## Hunting through crystals that contain iodine for a target effective electron mass

The task: find among 10 crystals that contain iodine one whose effective electron mass is 0.147 mₑ, within 0.007 mₑ. I worked through the candidates one at a time with PBE in VASP.

The table below lists the band gap for every candidate, taken from earlier calculations.

```
candidate,structure,band gap (eV)
CaCdAsI,Pmm2,1.08
LiPbI3,cubic perovskite,1.42
K2Cd2I3Cl3,P-4m2,1.08
Cu5AgI6,Pm,1.06
Cs2GePbI6,P4/m,1.03
CsCaIBr2,P4/mmm,4.12
Cs2NaBiI6,Fm-3m,2.11
Cu3I2Br,Cc,0.89
Tl2SnPbICl5,Pmmm,1.05
LiAgI2O6,P3,2.11
```

To pick the next candidate, I leaned on a pattern seen in earlier results for crystals that contain iodine: where the band gap is larger, the effective electron mass is mostly larger as well. First up is Cs2NaBiI6, with an effective electron mass of 0.330 mₑ. That is too high, so next comes a crystal with a smaller band gap: LiPbI3, with 1.42 eV. It gives 0.172 mₑ. Since the value is too high, I chose CaCdAsI, with a band gap of 1.08 eV, which is smaller. The result is 0.227 mₑ. That step with CaCdAsI took me further from the target, which shows that the band gap is not everything. The search goes on. Since the value is too high, I chose Cu3I2Br, with a band gap of 0.89 eV, which is smaller. The result is 0.151 mₑ. This crystal fits the target of 0.147 mₑ, and I stopped there after four runs.